The task is to find the strain along [0001] under uniaxial stress that brings the density of NbSiC2 (P3m1) to 4.862 g/cm³ within 0.006 g/cm³. To this end, calculations were performed with PET-MAD-S 1.6 in UPET. Only the settings -2.4, -1.2, 0, +1.2 and +2.4 % are open to calculation in the present work.

The initial run was made at 0 % and produced 4.921 g/cm³. The value obtained so far is too high. Since stretching a crystal usually lowers its density, the next run was made at +1.2 %, which gives 4.893 g/cm³.

On a straight-line estimate through the last two results, the target lies at about +2.5 %. The next run was therefore made at +2.4 %, the nearest possible setting, and gave 4.862 g/cm³. The result is within the tolerance, so no further runs are required.